The search concerned 13 crystals that contain chlorine. An effective hole mass of 0.482 mₑ, with a tolerance of 0.040 mₑ, was to be found, and the candidates were calculated one at a time at the LDA level with CP2K 2026.2.

From earlier calculations, the following values of band gap are available for the candidates.

```json
[
  {"candidate": "Rb2CaSnBrCl5", "structure": "Amm2", "band gap (eV)": 2.5},
  {"candidate": "Rb2CdCl2F2", "structure": "P4/mmm", "band gap (eV)": 3.2},
  {"candidate": "ZrPCl", "structure": "P3m1", "band gap (eV)": 1.6},
  {"candidate": "Cs2Ga2Br3Cl3", "structure": "Fmm2", "band gap (eV)": 0.6},
  {"candidate": "Rb2Sn2BrCl5", "structure": "Cmmm", "band gap (eV)": 0.4},
  {"candidate": "Ti2BrN2Cl", "structure": "Pmm2", "band gap (eV)": 0.5},
  {"candidate": "Cs2CdCl2F2", "structure": "P4/mmm", "band gap (eV)": 3.2},
  {"candidate": "NaAgCl2", "structure": "P-3m1", "band gap (eV)": 1.3},
  {"candidate": "In3Br2Cl", "structure": "P-6m2", "band gap (eV)": 0.7},
  {"candidate": "IClO", "structure": "R-3", "band gap (eV)": 0.8},
  {"candidate": "BiSCl", "structure": "Pnma", "band gap (eV)": 1.6},
  {"candidate": "InCl", "structure": "Cmcm", "band gap (eV)": 0.5},
  {"candidate": "Sb2PI2Cl", "structure": "Pmc2_1", "band gap (eV)": 0.4}
]
```

Earlier results for crystals that contain chlorine show that those with a larger band gap mostly have a larger effective hole mass. This is used to guide the choice of candidates.

Rb2CdCl2F2 was calculated first, yielding an effective hole mass of 1.008 mₑ. Since the last result was too high, a candidate with a smaller band gap was taken. For ZrPCl (1.6 eV), 1.083 mₑ was obtained. The result for ZrPCl moved away from the target, contrary to the rule of thumb. The band gap is therefore not the only factor, and the search was continued. Since the last result was too high, a candidate with a smaller band gap was taken. For Rb2Sn2BrCl5 (0.4 eV), 0.050 mₑ was obtained. A linear estimate from the last two results indicated a band gap of about 0.9 eV. The nearest remaining candidate, IClO (0.8 eV), yielded 1.223 mₑ. A result above the target was obtained, so Ti2BrN2Cl was selected, having a smaller band gap of 0.5 eV. The calculation gave 0.253 mₑ. A linear estimate from the last two results placed the target at a band gap of about 0.6 eV. The nearest candidate left was Cs2Ga2Br3Cl3 (0.6 eV), which gave 0.479 mₑ. The target of 0.482 mₑ is thus met within the tolerance, and the search is concluded after six runs.